The strain along [0001] under uniaxial stress is varied for GaCuPCl (R3m). The aim is a density of 4.000 g/cm³, with a tolerance of 0.005 g/cm³. GPAW 26.7.0 computes each run with PBEsol. The search is limited to the settings 0, +1.5, +3 and +4.5 %.

The first run is at 0 %. It gives 4.110 g/cm³. The value so far is too high. We know that stretching a crystal usually lowers its density. The next setting is therefore +3 %. It gives 4.038 g/cm³.

From the last two runs, a straight line gives about +4.6 %. We take +4.5 %, the nearest setting. It returns 4.002 g/cm³. That lies within the tolerance. The search took three runs.